Matching a required elastic constant C12 within a set of elemental crystals

Let us find, among 8 elemental crystals, one whose elastic constant C12 is 166.2 GPa within 6.0 GPa. We calculate the candidates one by one with EAM in LAMMPS. The table below lists the mean nearest-neighbour distance of each candidate, known from earlier calculations.

```
candidate      mean nearest-neighbour distance (Å)
Ta (P6/mmm)                                   2.72
Ag (P6_3/mmc)                                 2.89
Mg (bcc)                                      3.11
Zr (fcc)                                      3.20
Ti (P6/mmm)                                   2.73
Pd (bcc)                                      2.70
Ru (fcc)                                      2.73
Mg (P6_3/mmc)                                 3.18
```

Earlier results for elemental crystals show that those with a larger mean nearest-neighbour distance mostly have a lower elastic constant C12. We use this to guide the choice.

As a first try we take Pd. The calculated elastic constant C12 is 178.2 GPa.

Since the result exceeds the target, the next candidate has a larger mean nearest-neighbour distance. This is Ti (2.73 Å), which gives 100.5 GPa.

Being below the target, the result points to a smaller mean nearest-neighbour distance. For Ta (mean nearest-neighbour distance 2.72 Å), the calculation gave 162.9 GPa.

So this crystal is the one we were looking for.